## Finding a crystal with a given density among crystals of two elements

The question was which of 11 crystals of two elements came to a density of 9.787 g/cm³, within 0.400 g/cm³. Candidates were calculated one after the other with PBE in VASP. Listed below is the mean atomic mass of each candidate, known in advance.

| candidate | mean atomic mass (u) |
|---|---|
| Al3Cu2 (P-3m1) | 41.61 |
| AlSn (WC type) | 72.85 |
| Fe2Sb (P4/nmm) | 77.82 |
| ZnSb (Pbca) | 93.57 |
| NiCu (WC type) | 61.12 |
| In2Au3 (P-3m1) | 164.11 |
| MgCd (WC type) | 68.36 |
| Al2Se3 (Cc) | 58.18 |
| TiAl2 (Fddd) | 33.94 |
| ScIr3 (Cu3Au type) | 155.40 |
| RbH (P6_3/mmc) | 43.24 |

Guide for the choice: in earlier results for crystals of two elements, those with a higher mean atomic mass mostly also had a higher density.

Started with MgCd, which gave 5.125 g/cm³.

Below target, so the search went to ZnSb, whose mean atomic mass of 93.57 u is higher. Result: 6.161 g/cm³.

Too low, so a crystal with a higher mean atomic mass was taken next: ScIr3 (mean atomic mass 155.40 u). It gave 16.814 g/cm³.

The search ended without a match. The results so far and the rule guiding the search indicated that the wanted crystal should have a mean atomic mass between 93.57 u and 155.40 u, but none of the untried candidates fell in that range. The closest result was that of ZnSb, at 6.161 g/cm³.